The question for this part of the work was at what pressure the density of ZnNiCu2 (P4/mmm) comes to 9.424 g/cm³, within 0.020 g/cm³. We answered it with PBEsol calculations in SIESTA. The set of settings we were able to run comprises 0, 1.5, 3, 4.5 and 6 GPa and nothing else.

Our starting point was 0 GPa, where the calculation gave 9.183 g/cm³. Since pressure raises the density, and the value found so far was too low, the search shifted to 1.5 GPa, where the result was 9.265 g/cm³. From a linear estimate based on the last two runs we expected the target at about 4.4 GPa, so we ran at 4.5 GPa, the closest setting available, and obtained 9.422 g/cm³. That is close enough to the target of 9.424 g/cm³, and no further runs were needed.